Calculations with r2SCAN in the unnamed plane-wave code determine the share of Mg replaced by Ca at which MgSe (wurtzite) has a lattice parameter b of 7.2809 Å, to within 0.0700 Å. The available settings are limited to 0, 25, 50, 75 and 100 %.

Starting at 75 %, the calculation gives 8.5541 Å. The value is too high, and one run does not show the direction. A second run at 50 % gives 8.4052 Å. Not far enough yet. Continuing in the same direction to 25 %: 7.5682 Å. Right direction, too short a step. The next run, at 0 %, gives 7.3128 Å. The result lies within tolerance. Total: four runs.

Runs, in order of execution:

| share replaced (%) | b (Å) |
|---|---|
| 75 | 8.5541 |
| 50 | 8.4052 |
| 25 | 7.5682 |
| 0 | 7.3128 |